The following runs, performed with r2SCAN in GPAW 26.7.0, seek the biaxial strain in the (0001) plane that brings the volume per atom of TiSiC2 (P3m1) to 11.83 Å³, with a tolerance of 0.05 Å³. Calculations are available only at the following settings: -1.5, 0, +1.5 and +3 %.

The initial setting is 0 %, and the corresponding result is 11.72 Å³.

So far the result is too low. It is known that stretching a crystal usually gives it more volume. The search therefore moves to +1.5 %, which yields 11.97 Å³. The search ends without a setting that satisfies the tolerance. The results for 0 % and +1.5 %, which are adjacent among the available settings, bracket the target of 11.83 Å³, yet both fall outside the tolerance. The nearest result is 11.72 Å³, at 0 %. A straight line between the two points meets the target at approximately +0.7 %.